## Finding a target formation energy among crystals of space group P4/mmm

The question is which of 13 crystals of space group P4/mmm has a formation energy of -1.177 eV/atom, within 0.090 eV/atom. We calculate the formation energy one candidate at a time with PBEsol in VASP 6.6.1. From earlier calculations, the candidates have the following values of mean nearest-neighbour distance:

```
candidate,mean nearest-neighbour distance (Å)
Zn2Cd2SO3,2.194
Sc2V2NiAg,2.696
Ca2TaBiO6,2.215
TiNbPb2O6,2.131
Nd2HgSiO6,2.032
CrW2O9,1.857
LiCu4Bi2P,2.465
NbVMo2,2.703
HgPdPb2O4,2.150
NaPbO2,2.269
La6MgInC2,2.804
NbRuMo2,2.711
Hf2VRu,2.781
```

Earlier results for crystals of space group P4/mmm show that a larger mean nearest-neighbour distance mostly goes with a higher formation energy. We use that to guide the choice.

1. Our first run is on Nd2HgSiO6, which gives -2.180 eV/atom.
2. Since the value is too low, we try LiCu4Bi2P, which has a larger mean nearest-neighbour distance of 2.465 Å. Result: 0.027 eV/atom.
3. A linear estimate from the last two points lands at about 2.229 Å for mean nearest-neighbour distance. The closest remaining candidate is Ca2TaBiO6 (2.215 Å), which gives -2.229 eV/atom.
4. A straight line through the last two results puts the target at a mean nearest-neighbour distance of about 2.332 Å. Of the crystals left, NaPbO2 comes nearest, at 2.269 Å, and it gives -1.227 eV/atom.

The search is done, since this crystal is the match. Total: four runs.